Biaxial strain in the (001) plane required for a target strain normal to the plane in Si2GeO6 (C222)

At which biaxial strain in the (001) plane does the strain normal to the plane of Si2GeO6 (C222) reach -1.4 %, within 0.2 %? Calculations with rigid-ion Morse in LAMMPS 22 Jul 2025 answer this. Runs are available only at -1.6, -0.8, +0.8 and +1.6 %.

The search starts at +1.6 %, which gives -2.0 %. It is known that a crystal that is stretched in a plane usually gets thinner across it. The value so far being too low, +0.8 % was chosen next and gave -1.0 %. Settings +0.8 % and +1.6 % are next to each other and their results enclose the target of -1.4 %. Neither is close enough. The closer of the two is +0.8 %, at -1.0 %. On a straight line between them, the target lies near +1.12 %.